Screening of crystals of two elements for a target elastic constant C44

Which of 8 crystals of two elements has an elastic constant C44 of 29.81 GPa, within 3.00 GPa? Candidates were calculated one at a time using PBE+SOC in SIESTA. Earlier calculations had given the following values of volume per atom for the candidates.

```
candidate,structure,volume per atom (Å³)
BaO,rock salt,21.8
ZrN,rock salt,12.2
MgTe,zinc blende,35.0
MgS,zinc blende,23.6
BaSe,rock salt,37.1
BaS,rock salt,33.5
HfN,rock salt,11.7
InN,wurtzite,16.5
```

The candidates were ordered using a trend found in earlier results for crystals of two elements: those with a larger volume per atom mostly had a lower elastic constant C44. The first candidate was BaSe, with an elastic constant C44 of 16.07 GPa. With the result too low, the search moved to a smaller volume per atom: BaS (33.5 Å³), which gave 18.57 GPa. A linear estimate from the last two results placed the target near a volume per atom of 17.3 Å³. The closest remaining candidate, InN at 16.5 Å³, returned 41.67 GPa. A straight line through the last two results put the target at a volume per atom of about 25.2 Å³. Of the remaining candidates, MgS came nearest (23.6 Å³) and gave 28.12 GPa. This crystal matched the requirement, and the search ended after four runs.